We ask which of 11 crystals that contain silver has a density of 4.3 g/cm³, within 0.1 g/cm³, and calculate the density one candidate at a time with PET-OMat-S+D3(BJ) in UPET. The table lists the mean atomic mass of each candidate, which is already known.

```
candidate             mean atomic mass (u)
ScAgTeS (Pmm2)                       78.12
AlAgCl4 (C2/m)                       46.11
Cu7AgO4 (R-3m)                       51.39
AgNbO3 (R3c)                         49.75
Ca3Ag3As2P (P3)                      69.41
GaAgSeS (I2_12_12_1)                 72.16
Hf2AgIrSn2 (R3m)                    149.08
CuAgSe (Cmcm)                        83.46
LiTa2AgO6 (Cmmm)                     57.27
AlAgS2 (R-3m)                        49.74
Zn2GaAgSe4 (I-42m)                   78.03
```

Among crystals that contain silver, a higher mean atomic mass mostly goes with a higher density, according to earlier results. The search uses this to pick the next candidate. The search starts with Hf2AgIrSn2 and yields 11.6 g/cm³. Too high. The next candidate, Cu7AgO4, has a lower mean atomic mass (51.39 u) and yields 6.4 g/cm³. The result exceeds the target. We therefore pick AlAgS2, whose mean atomic mass is lower at 49.74 u, and obtain 4.3 g/cm³. This crystal is the one the search looks for, so it ends here.